Using PBE+D3(BJ) in VASP 6.6.1, we determine at which share of Cl replaced by I the mean nearest-neighbour distance of Rb2CdCl4 (I4/mmm) comes to 2.815 Å, within 0.020 Å. For this question, results exist at 0, 25, 50, 75 and 100 % only.

We begin at 50 %, where the calculation gives 2.973 Å.

Since the result is too high and a single run gives no direction, the next calculation is at 25 %. The result is 2.826 Å. The value is within the tolerance, which completes the search after two runs.